Let's search 15 crystals that contain carbon for one whose density comes to 8.610 g/cm³, within 0.300 g/cm³, calculating one candidate at a time with PBEsol in GPAW 26.7.0.

For every candidate, we already know the mean atomic mass, listed here:

| candidate | mean atomic mass (u) |
|---|---|
| LaNi2B2C (I4/mmm) | 48.3 |
| TaNbV2C4 (P4/mmm) | 53.0 |
| GeSiC2 (P6_3mc) | 31.2 |
| Zr4SeC2S (P-3m1) | 62.5 |
| TiVC2 (P4/mmm) | 30.7 |
| Si3PbC4 (Pmm2) | 42.4 |
| ZrTa3C4 (Pm-3m) | 85.3 |
| BaNa4CS (P-6m2) | 39.1 |
| ZrVWC3 (P3m1) | 60.3 |
| MoSi2C3 (Imm2) | 31.4 |
| SiGe2C (Pmm2) | 46.3 |
| Sr6CSN2 (P4/mmm) | 59.8 |
| GeSnC3 (Cm) | 45.5 |
| TiVC2 (R-3m) | 30.7 |
| HfTaNb2C4 (C2/m) | 74.2 |

Here is what guides the choice: among crystals that contain carbon, a higher mean atomic mass mostly goes with a higher density, going by earlier results.

1. We start with GeSiC2, whose density comes out as 4.624 g/cm³.
2. Below the target. Next is TaNbV2C4, whose mean atomic mass is higher at 53.0 u, giving 8.757 g/cm³.

The crystal TaNbV2C4 meets the target with 8.757 g/cm³, after two runs.